This search uses PBEsol in GPAW 26.7.0 to find the biaxial strain in the (001) plane at which MgPbBi2 (P4/mmm) reaches a density of 9.673 g/cm³ within 0.020 g/cm³. Only a fixed set of settings is available for the runs, namely -2.4, -1.2, 0, +1.2 and +2.4 %.

Our first calculation is at 0 %. The result is 9.560 g/cm³. The result so far is too low. Since stretching a crystal usually lowers its density, the next setting should lie on the side that corrects this, so we ran -2.4 %, which gave 9.761 g/cm³. Assuming the result changes linearly through the last two runs, the target lies at about -1.3 %. Using the nearest possible setting, -1.2 %, we obtain 9.678 g/cm³. The value is within the tolerance, which completes the search after three runs.